At which pressure does the volume per atom of AlGaIn6N8 (Pm) reach 13.736 Å³, within 0.050 Å³? PET-MAD-S 1.6 calculations in UPET answer this. Only 0, 3, 6, 9 and 12 GPa are available as settings for the runs.

We begin with 0 GPa. The result is 14.367 Å³.

We know that pressure lowers the volume per atom. With the current value too high, this points to 6 GPa, which yields 13.847 Å³.

Still short of the target, we step further to 9 GPa, which returns 13.621 Å³.

We find no setting that satisfies the tolerance. The target 13.736 Å³ falls between the results of the adjacent settings 6 GPa and 9 GPa. The nearer one is 6 GPa, at 13.847 Å³, and a straight line through both results crosses the target at about 7.5 GPa.

Here are all the runs from the steps above, listed in the order in which they run.

```
pressure (GPa)  volume per atom (Å³)
0                             14.367
6                             13.847
9                             13.621
```